For As3H5O10 (P-1), we look for the share of As replaced by P that brings the lattice parameter c to 7.225 Å, within 0.004 Å. Each setting is calculated with rev-vdW-DF2, using VASP 6.6.1. The available settings are 0, 33.3, 66.7 and 100 %. Runs at other values are not possible.

We start at 100 % and obtain 6.953 Å. Next run: 66.7 %, which gives 7.058 Å. It was chosen because the first run used a setting at one end of the range and gave too low a value, so all remaining candidates lie on one side.

Drawing a straight line through the last two points puts the target near 14 %. We run at 0 %, the closest setting, and get 7.225 Å. With this, the target 7.225 Å is met within the tolerance. The search is complete.